# The volume per atom of Ge3Sn (P-4m2) as a function of strain along [110] under uniaxial stress

Using PBE in GPAW 26.7.0, I searched for the strain along [110] under uniaxial stress that brings the volume per atom of Ge3Sn (P-4m2) to 27.041 Å³, within 0.030 Å³. The settings are limited to -2.4, -1.2, 0, +1.2 and +2.4 %, so any run has to use one of them.

My first run was at 0 %. It gave 26.889 Å³.
The current value is too low. Stretching a crystal usually gives it more volume, so I chose +2.4 % as the next setting. It gave 27.177 Å³.
A straight line through the last two runs reaches the target at about +1.3 %. The nearest setting available is +1.2 %, and it gave 27.031 Å³.
Since this lies within the tolerance, no further runs were needed. The search took three runs in total.